The task is to find which of 10 crystals of space group Pm that contain phosphorus has a volume per atom of 23.74 Å³, within 0.20 Å³. The volume per atom is calculated for one candidate at a time, with GFN1-xTB in tblite. Each candidate's mean atomic mass is given in the following table.

| candidate | mean atomic mass (u) |
|---|---|
| AlGa2In3P6 | 58.1 |
| In8As3P5 | 81.1 |
| Al5InAs3P3 | 47.3 |
| In8As7P | 92.1 |
| Ga3InAs2P2 | 67.0 |
| Al2Ga2As2PN | 48.5 |
| Al3InAs3P | 56.4 |
| Al3InAs2P2 | 50.9 |
| AlGa2As2P | 57.9 |
| AlGaIn2AsP3 | 61.8 |

Among crystals of space group Pm that contain phosphorus, a higher mean atomic mass mostly goes with a larger volume per atom. Earlier results show this. The choice of candidate follows from it. Al2Ga2As2PN is calculated first. Its volume per atom is 19.85 Å³. The result is too low. Next comes Ga3InAs2P2, with a higher mean atomic mass of 67.0 u. Its value is 23.61 Å³. That is the crystal looked for. No further candidates are needed.